Searching crystals of space group Pm for a target volume per atom

The task is to find, among 11 crystals of space group Pm, a crystal whose volume per atom lies within 0.2 Å³ of 10.0 Å³. Candidates are calculated one after the other with CHGNet 0.3.0 in the chgnet package. The candidates are listed below together with their known mean atomic masses.

```
candidate       mean atomic mass (u)
MgCdCu4Si2Se8                  67.43
Ni2PdPtSi4                     66.40
GaIn3N4                        58.78
LaLu2YO6                       67.38
Be3CdO4                        25.43
ZrTiCo2Si4                     46.16
ScIn3N4                        55.68
TaNbV2O10                      38.27
AlGaIn2N4                      47.80
Li4MnFe3As4O16                 28.78
B2SbAs                         54.58
```

Earlier results for crystals of space group Pm show that those with a higher mean atomic mass mostly have a larger volume per atom. This guides the choice of the next candidate. TaNbV2O10 is calculated first. Its volume per atom is 13.6 Å³. The result lies above the target. The next candidate therefore has a lower mean atomic mass: Be3CdO4, at 25.43 u, which gives 9.7 Å³. A straight line through the last two results puts the target at a mean atomic mass of about 26.42 u. Of the candidates left, Li4MnFe3As4O16 comes nearest (28.78 u), and it gives 11.8 Å³. The search stops without a match. Based on the values obtained so far, a suitable crystal would need a mean atomic mass from 25.43 u to 28.78 u, and no remaining candidate has one in that range. Of the crystals computed, Be3CdO4 came nearest, with 9.7 Å³.